The maximum zone-centre phonon frequency without LO shift of crystals of space group P-6m2 and the search for a target value

Search over 12 crystals of space group P-6m2 for a maximum zone-centre phonon frequency without LO shift of 363.2 cm⁻¹ within 20.0 cm⁻¹. Method: MACE-MPA-0 in MACE, one candidate per run.

From earlier calculations, the candidates have the following volumes per atom.

\begin{tabular}{lr}
\hline
candidate & volume per atom (Å³) \\
\hline
Nb4ZnPbC2 & 15.8 \\
TiNb2N3 & 10.6 \\
VPt4Ge & 15.4 \\
Li2NbAgO4 & 13.3 \\
Mn2SbCl & 21.7 \\
NaSr2AsCl2 & 30.4 \\
GaFe2Si & 14.0 \\
Al3Ni2Cu3 & 13.2 \\
TaVB2 & 13.3 \\
YSc2AlO6 & 12.6 \\
Y4ScInN6 & 16.3 \\
Co2Pt2GePb & 16.1 \\
\hline
\end{tabular}

The choice is guided by earlier results for crystals of space group P-6m2: a larger volume per atom mostly means a lower maximum zone-centre phonon frequency without LO shift.

1. The first candidate is NaSr2AsCl2, with a maximum zone-centre phonon frequency without LO shift of 203.2 cm⁻¹.
2. The result is too low. Mn2SbCl, with the smaller volume per atom of 21.7 Å³, follows and gives 142.8 cm⁻¹.
3. The rule of thumb fails for Mn2SbCl: its result is further from the target. Volume per atom does not settle it, so the search continues. Since the value lies below the target, we move to a smaller volume per atom and take Co2Pt2GePb, at 16.1 Å³. It yields 187.4 cm⁻¹.
4. Too low, hence YSc2AlO6, with volume per atom 12.6 Å³, which is smaller. It gives 786.7 cm⁻¹.
5. Linear estimate from the last two results: volume per atom about 15.1 Å³. Closest remaining: VPt4Ge at 15.4 Å³, result 191.4 cm⁻¹.
6. The last two results, joined by a straight line, point to a volume per atom near 14.6 Å³. GaFe2Si, at 14.0 Å³, comes nearest and gives 363.9 cm⁻¹.

So this crystal is the one sought.